Goal: a density of 5.4 g/cm³, within 0.1 g/cm³, among 11 crystals of space group Cmcm. Method: LDA in CP2K, applied to one candidate after another.

For each candidate, the mean atomic mass is already known:

<table>
<tr><th>candidate</th><th>mean atomic mass (u)</th></tr>
<tr><td>NaBF4</td><td>18</td></tr>
<tr><td>AlSb</td><td>74</td></tr>
<tr><td>SnH4</td><td>25</td></tr>
<tr><td>AlNi</td><td>43</td></tr>
<tr><td>AlGa</td><td>48</td></tr>
<tr><td>NiP</td><td>45</td></tr>
<tr><td>CoHS2</td><td>31</td></tr>
<tr><td>CrHSe2</td><td>53</td></tr>
<tr><td>InI</td><td>121</td></tr>
<tr><td>AgSb</td><td>115</td></tr>
<tr><td>ScB2P3</td><td>27</td></tr>
</table>

Among crystals of space group Cmcm, a higher mean atomic mass mostly goes with a higher density. Earlier results show this. It guides which candidate to try next.

The search begins with AlGa, which gives 4.6 g/cm³. We are below the target. We pick a crystal with a higher mean atomic mass. That is AlSb, with 74 u, and it gives 5.4 g/cm³. This is the crystal we wanted. No further candidates are needed.